### Searching crystals of space group I-4 for a target mean nearest-neighbour distance

Looking among 14 crystals of space group I-4 for a mean nearest-neighbour distance of 2.2857 Å within 0.0300 Å. Mean nearest-neighbour distance is calculated for one candidate at a time, with MACE-MPA-0 in MACE. Candidates and their known mean atomic mass:

```
candidate,mean atomic mass (u)
ZrGeSn2O8,44.11
AlPSe4,62.31
AlIn4SbP4,73.19
Ga2HgSe4,93.70
Ga4InSb5,100.25
Tl2CuAgS4,88.55
AlCdCuHgSe4,89.93
KLaZrSnO6,48.39
AlGaInBiSb4,113.44
HfSnO4,60.20
AlGaCdS4,48.19
MgHgGe2As4,83.73
ZrHfSiGeS8,52.24
ZrSi4GeN8,27.73
```

In earlier results for crystals of space group I-4, the mean nearest-neighbour distance is mostly larger when the mean atomic mass is higher. This is used to pick candidates. Run 1 is AlIn4SbP4, with mean nearest-neighbour distance at 2.5194 Å. The result is too high, so ZrHfSiGeS8 follows, its mean atomic mass lower at 52.24 u. Result 2.2885 Å. This is the crystal sought, found after two runs.